This section finds the share of O replaced by S giving WMoO4 (single layer) a lattice parameter a of 3.20 Å, within 0.02 Å, using PET-MAD-S 1.6 calculations in UPET. The permitted settings are 0, 25, 50, 75 and 100 %. No other values can be requested.

The first run, at 50 %, gives 3.01 Å.

The result is too low. A second point at 100 % is needed to establish the direction. It gives 3.20 Å. The result matches 3.20 Å within the tolerance. The search ends after two runs.